# Screening crystals of three elements for a target maximum zone-centre phonon frequency without LO shift

I am looking for a crystal among 11 crystals of three elements whose maximum zone-centre phonon frequency without LO shift is 614 cm⁻¹, give or take 20 cm⁻¹. Each candidate is calculated separately with PBE in VASP.

Earlier calculations give the bulk modulus for each candidate, as follows.

```
candidate         structure  bulk modulus (GPa)
ZnSnO3                  R32              151.78
InCu3O2                R-3m               46.61
YTaO4                  Cmmm              171.94
LiPbI3     cubic perovskite               14.88
VWO4                   Cmmm              217.70
Al3AsP2                Pmm2               77.37
AlAgTe2               P-3m1               53.44
Sc5AlN6                C2/m              202.60
Co2PdPt                Pmmm              195.76
MgZn2O3                P3m1              124.57
Al3BAs4               P-43m               77.12
```

Earlier results for crystals of three elements show that those with a higher bulk modulus mostly have a higher maximum zone-centre phonon frequency without LO shift. I used this to guide the choice. For Al3AsP2, the first candidate, I get 439 cm⁻¹. Below the target, so next comes MgZn2O3, whose bulk modulus is higher at 124.57 GPa. It gives 565 cm⁻¹. Linear estimate from the last two results: a bulk modulus of about 142.93 GPa. Nearest remaining candidate: ZnSnO3, with 151.78 GPa. Result: 620 cm⁻¹. This is the crystal I was looking for, so the search ends here.